This section determines the strain along [100] under uniaxial stress for which NbWO4 (Cmmm) has a density of 8.35 g/cm³, with a tolerance of 0.01 g/cm³. The calculations were done with the unnamed code at the r2SCAN level. Only the settings -2.4, -1.6, -0.8 and 0 % can be run.

At 0 %, the calculated value is 8.27 g/cm³. The last value is too low. Because stretching a crystal usually lowers its density, the search moves to -1.6 %. The result there is 8.35 g/cm³. The deviation from the target is within the tolerance, which ends the search.